We look for the pressure that gives Ga3PN2 (P6_3mc) a lattice parameter c of 16.89 Å, to within 0.01 Å, using AM05 in SIESTA. The setup allows runs at 0, 1.5, 3 and 6 GPa and at no other settings.

We begin with 0 GPa, which yields 17.00 Å. We know that pressure usually shortens the lattice parameters. With the value too high, the next setting is 1.5 GPa, and it returns 16.94 Å. From the last two runs a straight line gives roughly 2.8 GPa. We take 3 GPa as the nearest setting. Result: 16.89 Å. That is within the tolerance. The search takes three runs in total.

All runs so far appear here in order:

| pressure (GPa) | c (Å) |
|---|---|
| 0 | 17.00 |
| 1.5 | 16.94 |
| 3 | 16.89 |